The aim of this numerical experiment is to find the biaxial strain in the (001) plane at which the mean nearest-neighbour distance of Ba2NbFeO6 (P4/mmm) reaches 2.164 Å, within 0.001 Å, using PET-OMat-S calculations in UPET. Only the settings -2, -1, 0 and +1 % are admissible in the runs, which means that the search proceeds over these values alone.

A first calculation at 0 % gives a value of 2.180 Å.
As the current result is too high and stretching a crystal usually moves its atoms apart, the search continues on the side this indicates, with −2 %. That run gives 2.164 Å.
That is close enough to the target, so the search stops at this point, having taken two runs.